Which of these 17 crystals of four elements has a mean nearest-neighbour distance of 2.973 Å, within 0.040 Å? We calculate the mean nearest-neighbour distance one candidate at a time with SevenNet-0 in SevenNet 0.13.0. The mean atomic mass of each candidate is already known and listed here.

```
candidate	mean atomic mass (u)
YGa6InN8 (C2/m)	45.88
Ba3ZrHf2O9 (P4/mmm)	66.95
Sn4TeSeS2 (P2/m)	93.19
HgPb5Se2S4 (P-6m2)	126.90
La2HfFeS6 (Fm-3m)	70.45
Sr3Zr2HfO9 (P4/mmm)	51.19
Cs2AgSbCl6 (Fm-3m)	70.81
LiGaSn2O6 (R3)	41.01
K2InAuI6 (P4/mmm)	115.14
AlTlAsP (P3m1)	84.31
Cs2TiPCl (P-6m2)	76.02
Ca3BPO3 (P6_3/mmc)	26.25
Al2CuPtRu2 (P4/mmm)	85.79
CaAl2SnO6 (R-3)	30.87
CrMo2SiN4 (P-3m1)	41.00
NiCuPdSn (Pmmm)	86.84
Y2HfGeO7 (Cm)	49.18
```

We can use what is known for crystals of four elements. In earlier results, those with a higher mean atomic mass mostly had a larger mean nearest-neighbour distance, so that is how we pick.

The first calculation, for La2HfFeS6, gives a mean nearest-neighbour distance of 2.474 Å. The result falls short, so we pick K2InAuI6, whose mean atomic mass is higher at 115.14 u. We get 3.129 Å. The linear estimate from the last two results is a mean atomic mass of about 104.50 u. Of those left, Sn4TeSeS2 is nearest at 93.19 u: 2.957 Å. So this crystal is the one we were looking for.